Which of 10 crystals that contain zinc has a band gap of 3.2 eV, within 0.1 eV? The band gap is calculated with PBE in Quantum ESPRESSO, one candidate at a time. Candidates listed with their known mean atomic mass:

| candidate | mean atomic mass (u) |
|---|---|
| ZnCdHg8S10 (C222) | 105 |
| Mg3ZnCdO5 (Cm) | 33 |
| HfZn4SiO8 (I-4) | 43 |
| Mg4ZnO5 (Immm) | 24 |
| ZnGa2Ir2 (I4/mmm) | 118 |
| ZnPbAsP (R3m) | 95 |
| ZnCdSe2 (Cm) | 84 |
| MgZn3Se4 (Pmm2) | 67 |
| La4ZnHgSe8 (I-4) | 104 |
| MgZnNF (P-6m2) | 31 |

In earlier results for crystals that contain zinc, those whose mean atomic mass is higher mostly have a smaller band gap. The selection follows this rule, restricted to crystals that contain zinc.

The first candidate is La4ZnHgSe8, with a band gap of 1.4 eV. The next candidate, HfZn4SiO8, has a lower mean atomic mass of 43 u and gives 2.4 eV. Too low: the search moves to a lower mean atomic mass, choosing MgZnNF (31 u). The result is 0.0 eV. The result for MgZnNF moved away from the target, against the rule of thumb, so the mean atomic mass is not all that counts. The search continues. The next candidate, Mg4ZnO5, has a lower mean atomic mass of 24 u and gives 3.1 eV. The search stops here, since this crystal meets the target. Total: four runs.